The goal is to find, among 10 films that contain oxygen, one with an ionisation energy of 6.15 eV ± 0.10 eV. Each candidate is calculated with r2SCAN in the unnamed plane-wave code.

Previous calculations provide the band gap of every candidate, as listed below.

```json
[
  {"candidate": "HfO2(110)", "crystal structure": "P2_1/c", "film": "10.8 Å", "band gap (eV)": 4.426},
  {"candidate": "ScPO4(100)", "crystal structure": "I-4", "film": "11.4 Å", "band gap (eV)": 3.371},
  {"candidate": "SrCoGe2O6(001)", "crystal structure": "C2/c", "film": "10.5 Å", "band gap (eV)": 1.724},
  {"candidate": "MgSiO3(001)", "crystal structure": "C2/m", "film": "11.1 Å", "band gap (eV)": 3.397},
  {"candidate": "NaHO(010)", "crystal structure": "P2_1/m", "film": "15.2 Å", "band gap (eV)": 3.107},
  {"candidate": "Cu2O(111)", "crystal structure": "Pn-3m", "film": "12.2 Å", "band gap (eV)": 0.668},
  {"candidate": "ZnCdO2(110)", "crystal structure": "–", "film": "9 Å, Cd at the surface", "band gap (eV)": 0.374},
  {"candidate": "HfSiO4(110)", "crystal structure": "I4_1/amd", "film": "9.4 Å", "band gap (eV)": 5.072},
  {"candidate": "CdO(001)", "crystal structure": "rock salt", "film": "9.4 Å", "band gap (eV)": 0.294},
  {"candidate": "SiO2(0001)", "crystal structure": "P3_221", "film": "12.7 Å", "band gap (eV)": 4.514}
]
```

In earlier results for films that contain oxygen, the ionisation energy is mostly higher where the band gap is larger. The search relies on this within these crystals.

Starting with HfSiO4(110), we obtain an ionisation energy of 8.22 eV.

Since the value is too high, we choose NaHO(010), whose band gap is smaller at 3.107 eV. The result is 4.20 eV.

A straight line through the two latest results suggests a band gap of about 4.060 eV. The next run is for HfO2(110), at 4.426 eV, and gives 6.14 eV.

This is the crystal the search was looking for.